Here the task was to find, among 15 crystals of four elements, a crystal with a formation energy of −1.2779 eV/atom (tolerance 0.0900 eV/atom). We worked through them one by one with PBEsol calculations in VASP 6.6.1. From earlier calculations we already had the volume per atom of each candidate, listed below.

```
candidate   structure  volume per atom (Å³)
MgZn4CdTe6         C2                29.831
SrTiZn6Ge3        P-6                17.172
NbSn2BiO6        Pmm2                16.291
AlInSbN          Pmm2                20.427
In4BrN3Cl2         Cm                21.327
BaAl2PbO6      P4/mmm                11.198
LiInSi2O6        Pmm2                10.265
Ta3Nb3AlPt         R3                16.946
HfTiSO           P3m1                12.979
ZrCo2NiGe4         Pm                14.480
Zn4CdCoAu2       R-3m                14.775
SrZr2PbO6       I-42m                13.844
CuAgPdSn         Pmmm                15.856
ZrNiSi2Ge2         C2                15.413
YScInN3          Cmmm                12.775
```

The choice was guided by earlier results for crystals of four elements, where those with a larger volume per atom mostly also had a higher formation energy. Our first calculation was for Zn4CdCoAu2 and gave a formation energy of −0.0627 eV/atom. With the result above the target, we chose LiInSi2O6, which had a smaller volume per atom at 10.265 Å³, and got −2.2918 eV/atom. Joining the last two results with a straight line, we put the target at a volume per atom of roughly 12.316 Å³. We took YScInN3, the closest one left at 12.775 Å³, and got −1.2151 eV/atom. YScInN3 met the target with −1.2151 eV/atom, after three runs.